# Selecting from crystals of space group R3c by Debye temperature

The aim is to find, among 9 crystals of space group R3c, a crystal whose Debye temperature is 223.13 K within 9.00 K. Each candidate is calculated in turn with PET-MAD-S 1.6 in UPET.

The table lists the volume per atom for each candidate, taken from earlier calculations.

| candidate | volume per atom (Å³) |
|---|---|
| ZnSiO3 | 8.39 |
| HfZnO3 | 11.55 |
| GaInS3 | 20.17 |
| LiTaO3 | 10.47 |
| GaInC3N6 | 12.52 |
| LiAgH3 | 9.31 |
| AlInS3 | 19.52 |
| LiNbO3 | 10.54 |
| LiSbS3 | 20.13 |

For crystals of space group R3c, earlier results show that the Debye temperature is mostly lower when the volume per atom is larger, so the next candidate is chosen with that in mind.

The first candidate is LiNbO3, and its Debye temperature comes out as 553.47 K. The result is too high. Next is AlInS3, whose volume per atom is larger at 19.52 Å³, and it gives 397.11 K. That lies above the target. Choosing a larger volume per atom leads to GaInS3, at 20.17 Å³, which gives 218.30 K. This crystal is the one that was looked for, so the search ends here.